The task is to find, among 11 crystals that contain beryllium, a crystal whose density of states near the Fermi level is 0.317 states/eV per atom. A deviation of 0.010 states/eV per atom is allowed. The calculations use WC in FLEUR, one crystal after another. The structures used here come from an earlier relaxation with PBEsol. The mean atomic mass of each candidate is already known. It is listed below.

| candidate | mean atomic mass (u) |
|---|---|
| BeTe (rock salt) | 68.31 |
| BeReN2 (P6_3/mmc) | 55.81 |
| BeTe (NiAs type) | 68.31 |
| BeCo2Si (Heusler) | 38.74 |
| BePd (CsCl type) | 57.72 |
| MnBeN2 (P6_3/mmc) | 22.99 |
| BeFeNiSi (F-43m) | 37.91 |
| BeCo2Ge (Heusler) | 49.88 |
| BeNi (CsCl type) | 33.85 |
| TaBeSi (P6_3/mmc) | 72.68 |
| BeAu (CsCl type) | 102.99 |

Among crystals that contain beryllium, a higher mean atomic mass mostly goes with a lower density of states near the Fermi level. This is known from earlier results, and it guides our choice.

1. First we calculate BeFeNiSi. This gives 0.489 states/eV per atom.
2. Too high. We move to a higher mean atomic mass and choose TaBeSi (72.68 u). This gives 0.322 states/eV per atom.

So this is the crystal we wanted. The search took two runs.